Finding a target density of states near the Fermi level among films with (001) faces that contain nickel

The question is which of these 11 films with (001) faces that contain nickel has a density of states near the Fermi level of 0.68 states/eV per atom, within 0.03 states/eV per atom. The density of states near the Fermi level is calculated with PBEsol in the unnamed code, one candidate at a time.

The mean nearest-neighbour distance of each candidate is already known from earlier calculations:

```
candidate	crystal structure	film	mean nearest-neighbour distance (Å)
Ni5P8S2(001)	–	14 Å, S at the surface	2.193
Ni4Cu2Pt3(001)	–	12 Å, Cu at the surface	2.532
FeNi3Si4(001)	–	9 Å, Fe at the surface	2.287
NiSbSe(001)	P2_13	12.1 Å	2.433
FeNi(001)	Pmma	8.6 Å	2.424
Al2CoNi(001)	P2_1	13.7 Å	2.367
Co2NiRuSi4(001)	–	9 Å, Ni at the surface	2.304
NiGe(001)	–	12 Å, Ge at the surface	2.329
Ni2RuSi6(001)	Immm	5.8 Å	2.301
ZrNi4As2(001)	P4_2/mnm	9.3 Å	2.371
FeCo4Ni4(001)	I4/mmm	5.2 Å	2.423
```

Earlier results for films with (001) faces that contain nickel show that those with a larger mean nearest-neighbour distance mostly have a higher density of states near the Fermi level. That guides the choice of the next candidate. I started with ZrNi4As2(001) and got a density of states near the Fermi level of 0.82 states/eV per atom. The last result lies above the target. Going to a smaller mean nearest-neighbour distance, the choice is NiGe(001) with 2.329 Å, giving 0.46 states/eV per atom. The straight line through the two most recent results crosses the target at a mean nearest-neighbour distance of about 2.355 Å. Al2CoNi(001), at 2.367 Å, is the closest candidate left and gives 0.69 states/eV per atom. That result is within the tolerance of the target, so this is the crystal the search was after.